The aim is to find the pressure that brings the volume per atom of BaPbH6 (R-3m) to 11.1 Å³ with a tolerance of 0.2 Å³. Calculations are carried out at the PBEsol level in GPAW. The search is restricted to the discrete settings 0, 4, 8, 12 and 16 GPa.

The first calculation, at 4 GPa, gives 11.9 Å³. The result to date is too high. It is established that pressure lowers the volume per atom, so the search continues with 8 GPa, for which a value of 11.1 Å³ is obtained. This value meets the target within the tolerance, and no further calculations are required.